### Finding the biaxial strain in the (100) plane that gives Sc3AlInN5 (Cm) a wanted minimum direct gap

We want the minimum direct gap of Sc3AlInN5 (Cm) to come to 1.694 eV, within 0.020 eV, by changing the biaxial strain in the (100) plane. Calculations with r2SCAN+rVV10 in VASP show when it does. The structures used here come from an earlier relaxation with r2SCAN, a different method. Keep in mind that runs can be done at 0, +1.2, +2.4 and +3.6 % and nowhere in between.

A first run at 0 % gives 1.805 eV. The first result, taken at an end of the range, was too high. That leaves settings on one side only, so we go on with +2.4 %, which yields 1.653 eV.

A linear estimate from the last two runs points to about +1.8 %, so we run at +1.2 %, the closest setting, and get 1.729 eV. Neither +1.2 % nor +2.4 % lands within the tolerance, although their results lie on either side of 1.694 eV. Of the two, +1.2 % comes closest, with 1.729 eV. Linear interpolation suggests the target would be met at about +1.8 %.